Finding the pressure that gives Sr2Cl2O (Cmmm) the wanted density

At what pressure does the density of Sr2Cl2O (Cmmm) come to 3.74 g/cm³, to within 0.02 g/cm³? I looked for it with r2SCAN, run in VASP. Any run would have to use one of 0, 1.5, 3 and 6 GPa.

Starting at 0 GPa, I got 3.62 g/cm³. Right now the value is too low. Since pressure raises the density, I moved to 1.5 GPa. The value there is 3.74 g/cm³. This one is within the tolerance. The search is finished.